The question is which of 10 crystals of space group I-4m2 that contain phosphorus has a band gap of 1.11 eV, within 0.06 eV. The band gap is calculated for one candidate at a time with PBE+D3(BJ) in CP2K. For each candidate, the volume per atom is already known from earlier calculations:

| candidate | volume per atom (Å³) |
|---|---|
| Ga2InB2P5 | 17.3 |
| AlGa2P3 | 20.3 |
| In3Sb2P | 32.0 |
| Al2GaAsP2 | 21.1 |
| GaIn2AsP2 | 24.8 |
| GaSb2AsP2 | 26.0 |
| In2CuPS2 | 22.7 |
| Al3As2P | 22.0 |
| AlIn2P3 | 23.8 |
| AlSb2P3 | 25.1 |

Among crystals of space group I-4m2 that contain phosphorus, a larger volume per atom has mostly gone with a smaller band gap in earlier results. The choice of candidates follows this trend.

Starting with Al2GaAsP2, the calculation gives 1.61 eV.

Too high. Next comes AlIn2P3, whose volume per atom is larger, at 23.8 Å³, and its result is 1.28 eV.

According to a straight line through the last two points, a volume per atom of about 25.2 Å³ should meet the target. The closest remaining choice, AlSb2P3 at 25.1 Å³, gives 0.00 eV.

A straight line through the last two results puts the target at a volume per atom of about 24.0 Å³. Of those left, GaIn2AsP2 comes nearest (24.8 Å³), and it gives 0.34 eV.

No remaining candidate has a volume per atom between 23.8 Å³ and 24.8 Å³, which is where the results so far and the guiding rule put the wanted crystal. The search therefore ends without finding it. The nearest value was 1.28 eV, obtained for AlIn2P3.